Search among crystals that contain boron by effective electron mass

Calculations with PBE in VASP 6.6.1 are made, candidate by candidate, to find which of 13 crystals that contain boron reaches an effective electron mass of 0.08 mₑ within 0.02 mₑ. Listed below is the band gap of every candidate, as known from earlier calculations.

| candidate | structure | band gap (eV) |
|---|---|---|
| KBS2 | R3m | 0.3 |
| Al6GaBN8 | Cm | 3.7 |
| Al6GaBAs8 | P-42m | 0.7 |
| AgBO2 | I-42d | 1.2 |
| Al6GaInB4As12 | P1 | 0.5 |
| Ba2MgB6O12 | R-3 | 5.2 |
| AlInB2N4 | R3m | 0.8 |
| ZrAlAg2BO6 | R3m | 0.9 |
| Al2BN3 | P6_3mc | 4.3 |
| BSbO4 | P6_422 | 2.0 |
| ScAlGaBP4 | P1 | 0.8 |
| Al2Ga3BN6 | P3m1 | 2.6 |
| Ga2In3BN6 | Cm | 0.4 |

Among crystals that contain boron, a larger band gap has mostly gone with a larger effective electron mass in earlier results. The choice of candidate is guided by this.

A value of 0.44 mₑ is calculated for the first candidate, ScAlGaBP4. A smaller band gap is sought because the last value is too high. The candidate Ga2In3BN6 (0.4 eV) is taken and gives 0.09 mₑ. This is the crystal that was looked for. The search is concluded after two runs.